# Selecting from crystals of space group Pmn2_1 that contain silicon by maximum zone-centre phonon frequency without LO shift

The aim is to find, among 13 crystals of space group Pmn2_1 that contain silicon, a crystal whose maximum zone-centre phonon frequency without LO shift is 382.4 cm⁻¹ to within 3.0 cm⁻¹. Candidates are calculated one after another using PET-MAD-S 1.6 in UPET 0.3.1. The table below lists the mean nearest-neighbour distance of each candidate, taken from previous calculations.

```
candidate,mean nearest-neighbour distance (Å)
HfPtSi2,2.58
ZrIrSi2,2.55
Zr2SiGe,2.63
TiIrSi2,2.50
HfIrSi2,2.55
Zr2SiAs,2.72
ZrPtSi2,2.57
Pt2SiGe,2.46
TaIrSi2,2.53
ZrHfSiGe,2.62
MgAl2InSi2,2.66
Hf2SiC,2.36
LaNbSi2,2.64
```

Earlier results for crystals of space group Pmn2_1 that contain silicon show that those with a larger mean nearest-neighbour distance mostly have a lower maximum zone-centre phonon frequency without LO shift. This relation guides the choice of the next candidate.

1. The first candidate is ZrIrSi2, with a maximum zone-centre phonon frequency without LO shift of 401.1 cm⁻¹.
2. The value lies above the target. Moving to a larger mean nearest-neighbour distance, the next choice is HfPtSi2 (mean nearest-neighbour distance: 2.58 Å), with the result 373.4 cm⁻¹.
3. The straight line through the two most recent results reaches the target near a mean nearest-neighbour distance of 2.57 Å. ZrPtSi2, with 2.57 Å, is the closest candidate left. Its result is 381.8 cm⁻¹.

Since the value is sufficiently close to the target of 382.4 cm⁻¹, this is the crystal that was being looked for. The search required three runs.